### Adjusting share of Ta replaced by Nb to reach a target band gap in Ta3N5 (Cmcm)

Calculations at the r2SCAN level in VASP are used here to find at which share of Ta replaced by Nb the band gap of Ta3N5 (Cmcm) equals 1.45 eV, within 0.05 eV. Before these calculations, all structures were relaxed with PBEsol. We can run the calculations at 0, 33.3, 66.7, 83.3 and 100 %, and at no other settings.

Starting at 100 %, the calculation gives 1.07 eV.

Too low at the extreme setting means the remaining settings are all on one side. The next run uses 66.7 % and returns 1.22 eV.

From the last two runs, a straight line puts the target at about 16 %. Closest to that is 0 %, with a result of 1.54 eV.

Using a straight line through the two latest results gives about 19 %, and the run at 33.3 %, the nearest setting, gives 1.31 eV.

The search ends without a setting that meets the tolerance. Results for the neighbouring settings 0 % and 33.3 % bracket 1.45 eV, yet both miss it. Closest is 0 %, with 1.54 eV, and linear interpolation places the target near 13 %.